### Locating a chosen Debye temperature within crystals of four elements

The aim of this search is a Debye temperature of 626.3 K within 20.0 K among 15 crystals of four elements. The Debye temperature of each candidate was calculated individually with PET-OMat-S in UPET 0.3.1. For all candidates, the mean atomic mass is known beforehand. The values are listed below.

```
candidate    structure  mean atomic mass (u)
Mn3Pd3AsP2         P-6                 68.99
MgCdHg3Te5        Imm2                137.65
Ti3CoNi4Si4         Pm                 45.80
AlInSbN           P3m1                 69.39
CrCdTeSe           R3m                 92.74
HfNi2PtSi4          Pm                 75.41
ZrFePdSi2        I-4m2                 61.93
In2Cu2Te3S          C2                 96.45
TaFeNiPt          P4mm                122.64
Al2Ga2InSb5         Cm                 91.70
Ge2SnTe2Se       P-3m1                 99.69
AlIn5P2N4           Cm                 59.92
Si6GeSnC4           Cm                 33.99
Al4CoAs4Se         R3m                 54.55
NbCr2MoN2         P4mm                 53.48
```

I picked the next candidate using a trend seen in earlier results for crystals of four elements, where those with a higher mean atomic mass mostly have a lower Debye temperature.

The Debye temperature of Mn3Pd3AsP2, the first candidate, is 247.4 K.

The value is below the target. Moving to a lower mean atomic mass, I calculated Si6GeSnC4, whose mean atomic mass is 33.99 u, and found 619.6 K.

The search therefore ends here, with this crystal as the one sought.